Using LDA in SIESTA, I searched for the strain along [001] under uniaxial stress at which the calculated uniaxial stress of ZnS (zinc blende) equals 2.05 GPa to within 0.20 GPa. Calculations can be carried out only at the following settings: -3, -1.5, +1.5 and +3 %.

I started the search at −3 %, which gave −1.71 GPa.

The value obtained so far was too low. Since more stretching needs more tensile stress, I chose +1.5 % as the next setting, which gave 0.93 GPa.

From a linear estimate through the last two points, the target should lie at roughly +3.4 %. I chose +3 % as the nearest available setting, which gave 1.92 GPa.

The result agrees with the target within the tolerance, and the search was complete after three runs.